We searched among 10 crystals that contain oxygen for one with a volume per atom of 22.75 Å³, within 0.30 Å³, calculating the volume per atom with rev-vdW-DF2 in VASP 6.6.1 for one candidate at a time.

The mean atomic mass of each candidate is already known and is listed in the following table.

```
candidate,structure,mean atomic mass (u)
Hg2SO4,P2/c,71.0
Pb2SO,P-4m2,115.6
CoI2O8,R-3,40.1
LiAlO2,P4mm,16.5
CuO,rock salt,39.8
HO,P4_12_12,8.5
MgHfGe2O5,P3m1,47.6
ZnSiO3,R3m,28.3
ZrWMoO8,P3m1,45.4
TlMo2BiO6,Pmm2,70.1
```

For crystals that contain oxygen, a higher mean atomic mass has mostly been found alongside a larger volume per atom in earlier results, which informed the order in which candidates were examined.

The search started with TlMo2BiO6, whose volume per atom comes out as 13.14 Å³. The value falls short of the target, and we therefore selected Pb2SO, whose mean atomic mass of 115.6 u is higher. Its calculation gives 22.73 Å³. This crystal is therefore the one sought, and the search ended after two runs.